### Screening crystals that contain arsenic for a crystal with a given density

We want to find, among 10 crystals that contain arsenic, one whose density is 5.386 g/cm³ to within 0.100 g/cm³. Each candidate is calculated in turn with MS-B86bl in VASP. The candidates and their known mean atomic mass are these:

| candidate | structure | mean atomic mass (u) |
|---|---|---|
| Ga4As3N | P-43m | 64.71 |
| GaAs | rock salt | 72.32 |
| SiSnAs2 | I-42d | 74.16 |
| Ga2InAsP2 | I-4m2 | 65.19 |
| MgAuAs | P6_3mc | 98.73 |
| InAs | rock salt | 94.87 |
| SrAuAs | P6_3/mmc | 119.84 |
| B2AsP | Cm | 31.88 |
| Cu3AsS4 | P-43m | 49.23 |
| ZnSiAsP | I2_12_12_1 | 49.84 |

For crystals that contain arsenic, a higher mean atomic mass mostly goes with a higher density, as earlier results show. We use this to choose among the candidates. We begin with GaAs, which gives 6.415 g/cm³. Since the result is too high, we move to ZnSiAsP, whose mean atomic mass of 49.84 u is lower. Its result is 4.058 g/cm³. Joining the two most recent results by a straight line, the target should lie at a mean atomic mass of roughly 62.51 u. We therefore try Ga4As3N (64.71 u) and obtain 5.420 g/cm³. This is the crystal that was sought, so the search ends here.